On finding a specified substitution energy among mercury-doped crystals

Calculations with PBEsol in GPAW are used to find, among 10 mercury-doped crystals, one with a substitution energy of 2.0 eV within 0.1 eV. Each calculation treats a single candidate.

Earlier calculations provide the distance to the site's neighbours for all candidates. These values are collected below.

```
candidate,crystal structure,defect,mean distance to neighbours (Å)
MgAlB4,Immm,"Hg-doped, cell of 24 atoms",2.544
Ga3AgAs2Se2,P-4m2,"Hg-doped, cell of 32 atoms",2.668
Al2AsP,P3m1,"Hg-doped, cell of 36 atoms",2.572
CdS,rock salt,"Hg-doped, cell of 32 atoms",2.724
Li2AlInSe4,I-4,"Hg-doped, cell of 32 atoms",2.638
TiAl3,I4/mmm,"Hg-doped, cell of 36 atoms",2.848
AlB2,P6/mmm,"Hg-doped, cell of 24 atoms",2.516
TiNbAlC,P-6m2,"Hg-doped, cell of 32 atoms",2.978
Ga2TeS2,I4_1md,"Hg-doped, cell of 30 atoms",2.631
Ga4InAs5,R3m,"Hg-doped, cell of 40 atoms",2.591
```

In earlier results for mercury-doped crystals, the distance to the site's neighbours and the substitution energy mostly move in opposite directions, a larger distance to the site's neighbours corresponding to a lower substitution energy. This trend directs the search.

Starting with Hg-doped Ga2TeS2, one obtains 1.8 eV.

This is too low, so a crystal with a smaller distance to the site's neighbours is taken next: Hg-doped Ga4InAs5, with a distance to the site's neighbours of 2.591 Å. It gives 1.3 eV.

The result for Hg-doped Ga4InAs5 moved away from the target, contrary to the rule of thumb, so the distance to the site's neighbours alone does not determine the outcome. The search continues. Since the value is too low, the search moves to a smaller distance to the site's neighbours and takes Hg-doped AlB2 (2.516 Å), which yields 3.7 eV.

A linear estimate from the last two results puts the target near a distance to the site's neighbours of 2.569 Å. The closest remaining candidate is Hg-doped Al2AsP, with 2.572 Å, which yields 2.0 eV.

The crystal sought has thereby been found, after four runs in total.